At which biaxial strain in the (001) plane does the volume per atom of Si2GeSnO8 (P2/m) reach 9.257 Å³, within 0.020 Å³? Calculations with MACE-MPA-0+D3(BJ) in MACE are used to answer this question. Calculations are available only at the following settings: -2.4, -1.2, 0, +1.2 and +2.4 %.

At +2.4 %, the starting point, the calculation returns 9.597 Å³. It is well established that stretching a crystal usually gives it more volume. As the current result was too high, the setting +1.2 % was the sensible next choice, and it returned 9.482 Å³. On a linear estimate from the last two runs, the target lies near −1.1 %. The nearest setting on offer is −1.2 %, with a result of 9.263 Å³. This meets the target within the tolerance, and three runs were needed in all.